The question is which pressure brings the lattice parameter a of Si7Ge2C5 (R3m) to 2.9944 Å, within 0.0010 Å. Calculations with LDA in CP2K answer it. Runs are possible only at 0, 1, 2 and 4 GPa.

Starting at 4 GPa yields 2.9758 Å. So far the result is too low. Since pressure usually shortens the lattice parameters, the next setting is 2 GPa. It gave 2.9882 Å. A straight line through the last two runs reaches the target near 1.0 GPa. The nearest available setting is 1 GPa. It gives 2.9946 Å. The value falls inside the tolerance. The search took three runs in all.

The table lists every run described above, in the order made.

```
pressure (GPa)	a (Å)
4	2.9758
2	2.9882
1	2.9946
```